## Finding the biaxial strain in the (0001) plane at which Ta5Al2C3 (R-3m) reaches a given density

At which biaxial strain in the (0001) plane does Ta5Al2C3 (R-3m) have a density of 12.095 g/cm³, within 0.030 g/cm³? The calculations below, done with PBE in VASP, answer this. Settings other than -2, -1, 0, +1 and +2 % cannot be run.

I started at -2 %, which gives 12.270 g/cm³. The value so far is too high. Since stretching a crystal usually lowers its density, the next run was 0 %, which gave 11.943 g/cm³. A linear estimate through the last two runs gives about -0.9 %. -1 % is the nearest setting there, with 12.102 g/cm³. This lies within the tolerance of the target, which ends the search.